### Picking out one of the crystals that contain silicon by its elastic constant C13

Target: an elastic constant C13 of 137.0 GPa, within 4.0 GPa, among 13 crystals that contain silicon. Each candidate is calculated separately with PET-OMAD-S in UPET. We already have the volume per atom for all candidates from earlier calculations:

| candidate | volume per atom (Å³) |
|---|---|
| BaSi2 (CdI2 type) | 24.58 |
| Na2Zn2SiSe (P4mm) | 20.39 |
| Si3Ge3N8 (R3) | 10.44 |
| TaSi2 (P6_222) | 14.31 |
| Pd4SiGe (P-6) | 14.32 |
| Si7Ge4PbC4 (P3m1) | 15.43 |
| HgSiSb2 (R3m) | 30.41 |
| TaWMo2Si8 (I-4m2) | 13.58 |
| MoSiN2 (R-3m) | 8.78 |
| Si9C (I-4) | 17.53 |
| LaRu3SiSb (P-6m2) | 18.01 |
| Ca2SiSnP4 (I-4) | 23.32 |
| MgAlSi (P4/nmm) | 17.77 |

Guide for the choice: in earlier results for crystals that contain silicon, those with a larger volume per atom mostly have a lower elastic constant C13.

First candidate: TaSi2. Its elastic constant C13 comes out at 102.7 GPa. That's too low, so next is a crystal with a smaller volume per atom: MoSiN2, at 8.78 Å³. It gives 138.4 GPa. This result fits, so this crystal is the answer and the search ends.